For SnO2 (Pa-3), we look for the biaxial strain in the (111) plane that gives a density of 7.593 g/cm³ within 0.020 g/cm³. Each run is a calculation with rigid-ion Morse in LAMMPS. The setup permits calculations at -2, -1, 0, +1 and +2 %, and no other values can be chosen.

A first calculation is made at 0 %. The result is 7.508 g/cm³.

The value obtained so far is too low. Since stretching a crystal usually lowers its density, the next run uses -1 %, which gives 7.602 g/cm³.

This agrees with the target of 7.593 g/cm³ within the tolerance, which concludes the search after two runs.

An interpolation between the runs places the exact value of 7.593 g/cm³ at about -0.90 %.